This workflow looks for the share of Se replaced by S that brings the lattice parameter c of AlAgSe2 (I-42d) to 10.6214 Å, with a tolerance of 0.0300 Å. The calculations use MACE-MPA-0 in MACE 0.3.16. The set of settings for which runs can be carried out is fixed to 0, 25, 50, 75 and 100 %.

The first run, at 100 %, gives 10.2981 Å. The first run used the setting at one end of the available range, and its result was too low. Only settings on one side of it remain, so the next run uses 50 %, which gives 10.6255 Å. With this result inside the tolerance, the workflow stops, having used two runs in total. If the results are interpolated, the setting for exactly 10.6214 Å comes out at about 50.6 %.